## Search over share of N replaced by C for a chosen lattice parameter c of HfN (rock salt)

For HfN (rock salt), the share of N replaced by C giving a lattice parameter c of 4.52 Å, to within 0.01 Å, was sought through a series of calculations with PBEsol in VASP 6.6.1. Only the settings 0, 33.3, 66.7 and 100 % were open to calculation.

At 66.7 %, the starting point, the result was 4.56 Å. Because the value was too high and the direction of change was not yet known, 100 % was tried next, with a result of 4.60 Å. A linear estimate from the last two runs gave about 33 %, and the calculation was therefore made at 33.3 %, the nearest setting, yielding 4.52 Å. The result at 33.3 %, 4.52 Å, met the target of 4.52 Å, which ended the search after three runs.